The uniaxial strain along z at which BN (P6_3/mmc) reaches a given minimum direct gap

At which uniaxial strain along z does the minimum direct gap of BN (P6_3/mmc) reach 4.53 eV, within 0.01 eV? Calculations with PBEsol in the unnamed plane-wave code answer this. We are restricted to the settings 0, +0.6, +1.2, +1.8, +2.4 and +3 %, since these are the only ones for which calculations can be run.

Starting at +0.6 %, we find 4.51 eV.

Too low, then. To learn which way the value moves, a second run is made at +2.4 %, yielding 4.58 eV.

The last two runs, joined by a straight line, point to roughly +1.11 %. At +1.2 %, the nearest available setting, the result is 4.53 eV.

This lies within the tolerance of the target, so the search ends after three runs.